## Selection among nitrogen interstitials by defect formation energy

Which of 14 nitrogen interstitials has a defect formation energy of 3.347 eV, within 0.400 eV, is determined by calculating the defect formation energy of one candidate at a time with r2SCAN in the unnamed code. Values of maximum shift of a host atom for the candidates, as obtained in earlier calculations, are collected below.

| candidate | crystal structure | defect | max. shift of a host atom (Å) |
|---|---|---|---|
| NbN | WC type | N interstitial, −0.5% biaxial strain in the (0001) plane, cell of 37 atoms | 0.624 |
| ThGa | Pnma | N interstitial, cell of 33 atoms | 0.182 |
| TaWN2 | P-6m2 | N interstitial, cell of 37 atoms | 0.684 |
| Ta8W | I4/mmm | N interstitial, cell of 28 atoms | 0.365 |
| TaNb2N3 | P-6m2 | N interstitial, cell of 25 atoms | 0.663 |
| SiGe5N8 | I-4 | N interstitial, cell of 29 atoms | 0.587 |
| Th3Al2 | P4/mbm | N interstitial, cell of 31 atoms | 0.331 |
| MnPt5P | P4/mmm | N interstitial, cell of 29 atoms | 0.130 |
| In3Cu8Sn | R3m | N interstitial, cell of 37 atoms | 0.392 |
| MoN | P6_3mc | N interstitial, cell of 33 atoms | 0.356 |
| Ti5Ge3 | P6_3/mcm | N interstitial, cell of 33 atoms | 0.134 |
| BaGa6Ag | P4/mmm | N interstitial, cell of 33 atoms | 0.422 |
| Zr4CN3 | C2/m | N interstitial, cell of 33 atoms | 0.580 |
| NbVN2 | Pmm2 | N interstitial, cell of 33 atoms | 0.634 |

Among nitrogen interstitials, a larger maximum shift of a host atom has in earlier results mostly gone with a higher defect formation energy, and the choice is made accordingly.

The first candidate is the N interstitial in Ta8W, with a calculated defect formation energy of -2.852 eV. Since the value falls short of the target, the search moves to a larger maximum shift of a host atom and takes the N interstitial in TaWN2 (0.684 Å). Its result is 3.410 eV. The value is within the tolerance of the target, so this is the crystal that was looked for, and two runs were needed.